Which biaxial strain in the (0001) plane puts the volume per atom of AlN (wurtzite) at 10.80 Å³, allowing 0.02 Å³ either way? Runs with PBEsol in VASP provide the answer. The calculations could be run only at 0, +1.2, +2.4 and +3.6 %.

The search begins at 0 %, which gives 10.46 Å³. The result is too low. Basic physics says that stretching a crystal usually gives it more volume. This makes +1.2 % the sensible next setting. It returns 10.63 Å³. Drawing a straight line through the last two results points to about +2.4 %. The closest setting we can use is +2.4 %. It gives 10.80 Å³. It lies within the tolerance of the target. No further run is needed.